Finding the pressure that gives CoRh (P4/mmm) a chosen lattice parameter a

We want the pressure at which CoRh (P4/mmm) has a lattice parameter a of 2.6664 Å, within 0.0020 Å. To find it, runs are made with RPBE in VASP 6.6.1. The choice of settings is limited to 0, 3, 6 and 12 GPa, and no further values can be calculated.

The first run, at 0 GPa, gives 2.6793 Å.
The current value is too high. It is known that pressure usually shortens the lattice parameters, so the appropriate next step is 6 GPa, for which the value is 2.6569 Å.
From the last two runs, a linear estimate places the target near 3.5 GPa. The run at 3 GPa, the nearest available, yields 2.6677 Å.
Since this is close enough to 2.6664 Å, the search ends at this point.